Calculations with PBE+D3(BJ) in VASP 6.6.1 search 11 crystals that contain germanium for a volume per atom of 31.4 Å³, within 0.8 Å³, one candidate at a time.

We already know the mean atomic mass of every candidate and list it below.

| candidate | structure | mean atomic mass (u) |
|---|---|---|
| MgGeN2 | P-6m2 | 31 |
| Si4GeC7 | P-6 | 22 |
| SiGeSb2 | R3m | 86 |
| HgGeN2 | P-6m2 | 75 |
| Mg2GeSnN4 | Pc | 37 |
| ZnAl2GeO6 | P-3m1 | 29 |
| SiGeO4 | C2 | 27 |
| VGaGe2 | R3m | 66 |
| SrGeAs2 | P3m1 | 78 |
| GeSnSe2S2 | Cm | 69 |
| Ge3Se4S2 | P3m1 | 66 |

The choice follows a trend from earlier results for crystals that contain germanium: those with a higher mean atomic mass mostly have a larger volume per atom.

1. First in line is Ge3Se4S2, with a calculated volume per atom of 21.3 Å³.
2. Too low, so we pick a crystal with a higher mean atomic mass. The choice is SiGeSb2, at 86 u, which gives 31.3 Å³.

The search therefore ends with this crystal, after two runs.